A search was made for the share of Ga replaced by Ge at which the lattice parameter a of GaAlN2 (R-3m) equals 2.953 Å to within 0.001 Å, using PET-OMat-S as implemented in UPET. Only the settings 0, 6.25, 12.5 and 25 % can be examined, as the runs are restricted to these values.

Starting at 6.25 %, the calculation gives 2.950 Å. The result lies below the target. To find out which way to go, a further run at 12.5 % was performed, which gives 2.953 Å. That result falls within the tolerance, which brought the search to an end.